The goal is a density of 7.284 g/cm³ for SrHfO3 (R-3), with a tolerance of 0.010 g/cm³, and the setting we vary is the biaxial strain in the (0001) plane. Each run is a PET-OMAD-S calculation in UPET 0.3.1. Runs exist for -1, 0, +1 and +2 %. Those are the only settings we can pick from.

At 0 %, the first calculation comes out at 7.205 g/cm³.

The value so far is too low. We know that stretching a crystal usually lowers its density, so the next setting should lie on the side that corrects this. That points to -1 %, which gives 7.279 g/cm³.

Since this is within the tolerance of the target value, there is no need for another run.